The task is to find the biaxial strain in its plane at which InBiSe3 (single layer) has a band gap of 1.06 eV, within 0.01 eV. For this, calculations are made with PBEsol+D3 in PySCF. For the relaxation of the crystal structures, which was done before these calculations, PBEsol had been used. The choice of settings is limited, since a run can be set up only at 0, +0.75, +1.5 and +3 %.

The first run is made at 0 %, and a value of 1.10 eV is obtained. The first run was made at an end of the range, and the value obtained was too high. Only the settings on one side therefore remain, so +0.75 % is tried next. It gives 1.06 eV. This is within the tolerance, so the search is complete.